# Locating a chosen Young's modulus within crystals of three elements

To find which of 9 crystals of three elements has a Young's modulus of 131.50 GPa within 7.00 GPa, I calculated the candidates one by one with PBEsol in the unnamed code. The table below gives the volume per atom of every candidate, taken from earlier calculations.

| candidate | volume per atom (Å³) |
|---|---|
| Ta3VN2 (P3m1) | 12.53 |
| Sr4CaO5 (I4/m) | 16.16 |
| AsNO (I2_12_12_1) | 14.95 |
| AlInAs2 (R3m) | 25.38 |
| Pb4Te3Se (R3m) | 32.62 |
| YGaAu (P6_3/mmc) | 20.16 |
| NiAgRu2 (I4/mmm) | 13.40 |
| Zn3Hg2Se5 (Imm2) | 24.70 |
| NaCoO2 (R-3m) | 9.26 |

In earlier results for crystals of three elements, the ones whose volume per atom is larger mostly have a Young's modulus that is lower. This trend, which I apply only within crystals of three elements, guided the choice.

1. The first candidate is NaCoO2, whose Young's modulus comes out as 231.67 GPa.
2. The value is above the target. Moving to a larger volume per atom, I calculated Sr4CaO5, whose volume per atom is 16.16 Å³, and found 153.54 GPa.
3. The last two results, joined by a straight line, point to a volume per atom of about 18.11 Å³. Among those left, YGaAu is closest, at 20.16 Å³. It yields 133.97 GPa.

This crystal is therefore the one I was looking for.